To find the biaxial strain in the (110) plane at which SiC (zinc blende) has a density of 3.212 g/cm³ (within 0.006 g/cm³), I ran RPBE calculations in VASP 6.6.1. Calculations can only be done at -2.25, -1.5, -0.75 and 0 %.

Starting at -0.75 %, the result is 3.171 g/cm³. So far the value is too low. The next setting follows from the fact that stretching a crystal usually lowers its density, which points to -2.25 %. Its result is 3.252 g/cm³. A straight line through the last two runs reaches the target at about -1.51 %. The nearest available setting is -1.5 %, which gives 3.211 g/cm³. That meets the target within the tolerance, and the search ends there.

The table below lists every run from the steps above in chronological order.

| strain (%) | density (g/cm³) |
|---|---|
| -0.75 | 3.171 |
| -2.25 | 3.252 |
| -1.5 | 3.211 |